**Crystals that contain carbon screened by density**

We have 13 crystals that contain carbon to choose from. We want one with a density of 10.6 g/cm³, give or take 0.3 g/cm³. Each candidate is calculated in turn with PET-OMat-S in UPET. Each candidate comes with a known mean atomic mass, listed here:

| candidate | structure | mean atomic mass (u) |
|---|---|---|
| Cr3RuCN3 | P3m1 | 38.9 |
| ZrAl2W3C2 | P3m1 | 90.1 |
| Nb2SiC | R-3m | 56.5 |
| TaNbW2C4 | P2/m | 86.2 |
| SiC | P6_3mc | 20.0 |
| Si6Ge2SnC3 | Cm | 39.0 |
| Cr4GaTlC2 | P-6m2 | 63.3 |
| NbVC2 | P-6 | 42.0 |
| Ru4Ge3C | R3 | 79.3 |
| ZnCO3 | R-3c | 25.1 |
| Mn6AlAgC2 | P4/mmm | 48.9 |
| Hf2VC3 | I4/mmm | 74.0 |
| Si3Ge2Sn2C3 | R3m | 50.3 |

We can lean on earlier results for crystals that contain carbon. In those, crystals with a higher mean atomic mass mostly had a higher density. The choice follows this trend. First candidate: Mn6AlAgC2. Its density is 7.0 g/cm³. The result is too low. We move to a higher mean atomic mass and take Hf2VC3 (74.0 u). It gives 10.7 g/cm³. This is the crystal we were looking for.